# Tuning the phonon-limited hole mobility at 300 K in the strained plane of GaBPN (P3m1) by biaxial strain in the (0001) plane

Using Quantum ESPRESSO 7.5 with PBEsol, we searched for the biaxial strain in the (0001) plane that brought the phonon-limited hole mobility at 300 K in the strained plane of GaBPN (P3m1) to 270.47 cm²/(V s), within a tolerance of 6.00 cm²/(V s). The mobility also draws on other calculations: HSE06 bands from VASP, and GGA electron–phonon couplings from Quantum ESPRESSO. Only the settings -3, -1.5, 0, +1.5 and +3 % were available for the calculations.

The search began at +1.5 %, which gave 242.97 cm²/(V s).

The first value was too low. To find the direction of change, a run at +3 % was added, yielding 212.53 cm²/(V s).

A linear estimate from the last two runs placed the target near +0.1 %. The run at 0 %, the closest available setting, yielded 270.73 cm²/(V s).

The result was accordingly accepted as matching the target of 270.47 cm²/(V s), and the search was stopped.